Finding the biaxial strain in the (10-10) plane that gives KPtS6I (P312) a chosen mean nearest-neighbour distance

For KPtS6I (P312), which biaxial strain in the (10-10) plane gives a mean nearest-neighbour distance of 2.452 Å, within 0.001 Å? We answer this with calculations in VASP, using PBEsol. The choice of settings is limited to -1.5, -0.75, 0, +0.75 and +1.5 %, and no further values can be calculated.

The first run, at 0 %, gives 2.456 Å.

So far the result is too high. Given that stretching a crystal usually moves its atoms apart, the setting on the side indicated is -1.5 %, and it yields 2.447 Å.

A linear estimate from the last two runs puts the target at roughly -0.67 %. We therefore run at -0.75 %, the closest available setting, and obtain 2.452 Å.

That is close enough to the target to count, and the search ends here.